Target lattice parameter a of Co3NiSi8 (R-3m): determination of the pressure

The pressure is sought at which Co3NiSi8 (R-3m) has a lattice parameter a of 3.767 Å within 0.006 Å. Each run is a PW91 calculation in VASP 6.6.1. Runs can be performed at 0, 5, 10 and 20 GPa and at no other setting.

At 0 GPa, the first result is 3.799 Å. So far the value is too high, and pressure usually shortens the lattice parameters. This points to 5 GPa, which gives 3.765 Å.

This meets the target within the tolerance, and no further runs are needed. Interpolation between the runs puts exactly 3.767 Å at about 4.71 GPa.